We search 11 crystals that contain vanadium for one with a Young's modulus of 246 GPa within 10 GPa, calculating the Young's modulus with PET-MAD-S 1.6 in UPET 0.3.1 for one candidate at a time. The table below lists the formation energy of each candidate from earlier calculations.

```
candidate  structure  formation energy (eV/atom)
VWSi3Ge           Cm                       -0.24
V3W5           Im-3m                       -0.12
Ti3VB4            Pm                       -0.91
TaNbVC3        P-3m1                       -0.66
HfVSiN           R3m                       -0.87
TiV             Pmmn                        0.14
VZn6Mo        P4/mmm                       -0.10
TaNb4VN6       P-62m                       -1.35
HfV4C3      P6_3/mmc                       -0.51
V2SiC           R-3m                       -0.53
Ta3V3GaGe         R3                       -0.23
```

We rely on earlier results for crystals that contain vanadium, in which a higher formation energy mostly accompanies a lower Young's modulus, to select among the candidates.

1. For VZn6Mo, the first candidate, we obtain a Young's modulus of 194 GPa.
2. This is too low, so we turn to a crystal with a lower formation energy: VWSi3Ge, with -0.24 eV/atom, gives 358 GPa.
3. A linear estimate from the last two points suggests a formation energy near -0.14 eV/atom. The closest remaining candidate is V3W5, at -0.12 eV/atom, giving 245 GPa.

The result identifies this crystal as the one sought.